# A target formation energy sought within crystals that contain scandium

The aim is to identify, among 13 crystals that contain scandium, one whose formation energy equals -0.8012 eV/atom within 0.0400 eV/atom. Each candidate is calculated separately in UPET using PET-OMat-S. The table below shows the mean nearest-neighbour distance of each candidate, as obtained in earlier calculations.

```
candidate            mean nearest-neighbour distance (Å)
Sc3SnC (Pm-3m)                                      2.46
ScAlIn4As5N (P3m1)                                  2.47
ScCdSi (P-6m2)                                      2.75
ScCo3Rh3P4 (Pm)                                     2.29
CsLuScAsC (P4mm)                                    2.63
ScAlBN3 (P3m1)                                      1.77
ScVMnCo (P4mm)                                      2.53
Sc2AlGaN4 (Pmmm)                                    2.17
Sc2Hf2Cu3Ag (I4mm)                                  2.82
Sc2NbVGa4Sb4 (C222)                                 2.80
YSc2AlN4 (Cm)                                       2.15
Sc2AlSb3 (P-6m2)                                    2.92
ScVSi2 (Pmn2_1)                                     2.50
```

For crystals that contain scandium, previous results show a tendency for the formation energy to be higher where the mean nearest-neighbour distance is larger. This is used to guide the search. For the first candidate, ScAlBN3, the calculation yields -0.9763 eV/atom. Too low. The search turns to YSc2AlN4, whose mean nearest-neighbour distance of 2.15 Å is larger, and finds -1.6110 eV/atom. Contrary to expectation, YSc2AlN4 gives a value further from the target. The mean nearest-neighbour distance is evidently not the only factor, and the search proceeds. With the value too low, ScCdSi is chosen next for its larger mean nearest-neighbour distance of 2.75 Å. The calculation returns -0.2511 eV/atom. A linear estimate from the two most recent results places the target near a mean nearest-neighbour distance of 2.51 Å. The closest remaining candidate is ScVSi2 (2.50 Å), which yields -0.5805 eV/atom. The straight line defined by the last two results meets the target at a mean nearest-neighbour distance of approximately 2.33 Å. The next calculation is therefore for ScCo3Rh3P4, whose mean nearest-neighbour distance of 2.29 Å is the closest available, and it gives -0.8208 eV/atom. The result is within the tolerance, and the search ends with this crystal.